## Finding the share of Si replaced by C that gives Si3Ge5 (P-43m) a chosen Young's modulus

We look for the share of Si replaced by C at which the Young's modulus of Si3Ge5 (P-43m) reaches 132 GPa, within 4 GPa, using PET-OMat-S in UPET. Only the settings 0, 33.3, 66.7 and 100 % are available for runs.

Starting at 100 %, the calculation yields 216 GPa. Starting from an extreme setting left just one direction open once the first value proved too high. Next in line is 33.3 %, which yields 131 GPa. Since this falls within the tolerance, no further run is needed.